For Hf2TaNbC4 (P2/m), the share of C replaced by B giving a lattice parameter a of 5.582 Å within 0.002 Å is located with SevenNet-0 calculations in SevenNet. Computations were restricted to 0, 6.25, 12.5 and 25 %.

A first run at 12.5 % gives 5.607 Å.

The result is above the target. To find the direction, a second run is made at 6.25 %, which gives 5.595 Å.

Continuing in the same direction to 0 % gives 5.583 Å, as the last step was not large enough.

This meets the target within tolerance, which ends the search.